## Which biaxial strain in the (001) plane gives Ba2NbSnO6 (P4/mmm) the volume per atom we want?

The task is to find the biaxial strain in the (001) plane at which Ba2NbSnO6 (P4/mmm) has a volume per atom of 13.83 Å³, within 0.03 Å³. I use PBEsol in VASP for the calculations. I can only run the calculations at -2.25, -1.5, -0.75 and 0 %, so the answer must be picked from these settings.

I start at 0 % and get 14.32 Å³.

With the value too high, I look at what we know: stretching a crystal usually gives it more volume. This points me to −0.75 %, and that run gives 14.13 Å³.

Drawing a straight line through the last two results, I expect the target near −1.93 %. I run the closest available setting, −2.25 %, and get 13.82 Å³.

The result lies within the tolerance, so I am done after three runs.

For reference, I collect every run from the steps above in the following table, in the order in which they were made.

```
strain (%)	volume per atom (Å³)
0	14.32
-0.75	14.13
-2.25	13.82
```